## The maximum zone-centre phonon frequency without LO shift across crystals that contain germanium and how to hit a target

Using UPET with PET-OMAD-S, we calculate the maximum zone-centre phonon frequency without LO shift of 14 crystals that contain germanium one at a time until one comes within 30 cm⁻¹ of 373 cm⁻¹.

The mean atomic mass is already known for each candidate and is listed below.

```
candidate,structure,mean atomic mass (u)
HfGe2Pb,P-4m2,133
Ge5SnPb4,I-4,131
LiLaGe,P6_3mc,73
TaSi5Ge3C3,P3m1,48
SrAuGe3,I4mm,100
CaMgGe2O6,R-3,31
Si2GeSnC2,Cm,45
GeC,P6_3mc,42
Si3GeO8,Cmmm,24
Hf2SiGe3,C2,100
MgGa2GeN4,I-4,37
GeO2,C222_1,35
Sc2CuGeN4,P-6m2,35
Ge7Pb,P3m1,89
```

Looking at earlier results for crystals that contain germanium, a higher mean atomic mass usually comes with a lower maximum zone-centre phonon frequency without LO shift. The search makes use of this.

1. First up is Ge7Pb, which gives 266 cm⁻¹.
2. The value falls short, so we move to LiLaGe, with a lower mean atomic mass of 73 u, and obtain 377 cm⁻¹.

This crystal fits the target of 373 cm⁻¹, which ends the search.